**Search of crystals with the cubic perovskite structure for a specified value of Young's modulus**

Calculations with PBEsol in VASP 6.6.1 are carried out on 14 crystals with the cubic perovskite structure, one at a time, to find one with a Young's modulus of 299 GPa, within 10 GPa. For all candidates, the formation energy has already been calculated. The values are collected below.

```
candidate  formation energy (eV/atom)
SrSiO3                         −2.915
KPtF3                          −1.546
LiMgF3                         −3.122
BaCuF3                         −2.526
KPbF3                          −2.415
RbMgF3                         −3.293
SrVO3                          −2.897
SrHfO3                         −3.473
KMgF3                          −3.321
CsGeBr3                        −1.265
SrMnO3                         −2.354
NaZnF3                         −2.436
CsHgF3                         −2.003
NaMgF3                         −3.219
```

The selection of candidates is guided by earlier results for crystals with the cubic perovskite structure, in which a higher formation energy mostly goes with a lower Young's modulus.

The first candidate is CsGeBr3, whose Young's modulus comes out as 37 GPa. The value lies below the target. The search therefore moves to SrSiO3, whose formation energy of −2.915 eV/atom is lower, and obtains 382 GPa. A linear estimate from the two most recent results puts the target near a formation energy of −2.518 eV/atom. The nearest remaining candidate is BaCuF3 (−2.526 eV/atom), which yields 14 GPa. The straight line through the two latest results reaches the target at a formation energy near −2.827 eV/atom. SrVO3, whose formation energy of −2.897 eV/atom is the closest among those left, gives 299 GPa. The value agrees with the target of 299 GPa within the tolerance, so this crystal is the one being looked for.